Which pressure gives In4BrCl3 (P4/mmm) a lattice parameter a of 3.74 Å, within 0.01 Å? We find out by calculation with optB88-vdW in SIESTA. Only the settings 0, 1.5, 3 and 4.5 GPa are open to us.

The first run, at 0 GPa, gives 3.85 Å.

At this point the value is too high. A known fact helps here: pressure usually shortens the lattice parameters. It points the search toward 3 GPa. The value for 3 GPa is 3.74 Å. That result is close enough to the target of 3.74 Å. The search stops here.